## Finding a crystal with a chosen band gap among crystals of space group P6_3mc

The goal is to find which of 12 crystals of space group P6_3mc has a band gap of 5.157 eV, within 0.200 eV. The band gap is calculated with r2SCAN in the unnamed code, one candidate at a time.

The next table shows one value per candidate. It is the formation energy, taken from earlier calculations.

```
candidate  formation energy (eV/atom)
La7Co3                           0.00
TaSiC2                          -0.01
CdS                             -0.83
ZnHgSe2                         -0.52
CrAlMoC                         -0.13
SrSnS3                          -1.12
TaNiGe                          -0.35
HfGeO4                          -2.59
CrAlWC                          -0.06
CaCdGeP2                        -0.52
KSnSb                           -0.43
TiGeO4                          -2.46
```

The choice of candidate follows earlier results. For crystals of space group P6_3mc, the band gap mostly falls as the formation energy rises.

The search begins with TiGeO4. Its band gap is 4.852 eV.

The last result is below the target. So I looked for a lower formation energy. HfGeO4 has a formation energy of -2.59 eV/atom and gives 5.190 eV.

The target of 5.157 eV is met within the tolerance. The search over crystals took two runs.